## Finding a crystal with a chosen ionisation energy among films that contain arsenic

Out of 8 films that contain arsenic, I looked for one with an ionisation energy of 4.827 eV, within 0.010 eV. Each candidate was calculated in turn using PBE+D3(BJ) in PySCF. Before these calculations, the structures were relaxed using a different method, PBEsol. Values of the band gap from earlier calculations are available for all the candidates and are listed in the table.

\begin{tabular}{lrrr}
\hline
candidate & crystal structure & film & band gap (eV) \\
\hline
In3SbAsP(11-20) & P3m1 & 6.5 Å & 0.4 \\
In2SbAs(110) & – & 9 Å, Sb at the surface & 0.7 \\
In2AsP(110) & – & 9 Å, P at the surface & 0.9 \\
InAs(110) & – & 9 Å, As at the surface & 0.9 \\
In2AsN(110) & – & 9 Å, N at the surface & 0.2 \\
Al2AsP(010) & Pmc2\_1 & 6.8 Å & 1.4 \\
AsP(11-20) & R3m & 5.4 Å & 0.3 \\
Al2B3As5(11-20) & R3m & 7.2 Å & 0.6 \\
\hline
\end{tabular}

The choice of candidates was guided by earlier results for films that contain arsenic, in which a larger band gap is mostly accompanied by a higher ionisation energy.

The search started with Al2B3As5(11-20), giving an ionisation energy of 4.958 eV. As this is too high, a crystal with a smaller band gap was needed, and AsP(11-20), at 0.3 eV, gives 4.911 eV. The value is above the target, so the next candidate has a smaller band gap. This is In2AsN(110) (0.2 eV), which gives 4.832 eV. As this falls within the tolerance, this crystal is the one sought, and no further crystals were examined.